Screening of crystals that contain oxygen by refractive index

The question is which of 11 crystals that contain oxygen has a refractive index of 2.32, within 0.03. Candidates were calculated one after another with r2SCAN using the unnamed code. The candidates are listed below together with their minimum direct gap, as determined in earlier calculations.

| candidate | structure | minimum direct gap (eV) |
|---|---|---|
| ZrO2 | Pbca | 4.371 |
| Li3PO4 | Pmn2_1 | 6.944 |
| Sr2SiGeO6 | Fm-3m | 2.092 |
| Y2ScAg3O6 | C2/m | 2.787 |
| GaCuO2 | R-3m | 2.193 |
| La3NbO7 | Pnma | 3.465 |
| HfSn3O8 | P-42m | 2.480 |
| ScInO3 | P6_3/mmc | 2.956 |
| Y2Ti2O7 | Fd-3m | 3.301 |
| Ba2GeO4 | I4/mmm | 3.569 |
| Li2SO4 | Fddd | 7.019 |

For crystals that contain oxygen, earlier results indicate that the refractive index is mostly lower where the minimum direct gap is larger. This was taken into account when the candidates were chosen.

A value of 2.04 was obtained for the first candidate, Ba2GeO4.

Too low a result led to the choice of a crystal with a smaller minimum direct gap, namely GaCuO2 (2.193 eV), which yielded 2.34.

The search was accordingly concluded, this crystal being the one that was looked for.